## Finding the biaxial strain in the (0001) plane that gives TiWSeS3 (P3m1) a chosen density

We look for the biaxial strain in the (0001) plane that brings the density of TiWSeS3 (P3m1) to 6.03 g/cm³, within 0.01 g/cm³, using PBE+D3(BJ) calculations in GPAW. Runs are possible only at the following settings: -0.75, 0, +0.75 and +1.5 %.

First run: 0 %, giving 6.13 g/cm³.

The result so far is too high. As stretching a crystal usually lowers its density, the search moves to +1.5 %, which yields 5.99 g/cm³.

Drawing a straight line through the last two results puts the target near +1.07 %. The run at +0.75 %, the nearest setting, gives 6.06 g/cm³.

The search ends without a match. Between +0.75 % and +1.5 % the result passes through 6.03 g/cm³, but neither run falls within the tolerance. +0.75 % comes closest with 6.06 g/cm³, and a straight line between the two results suggests about +1.07 %.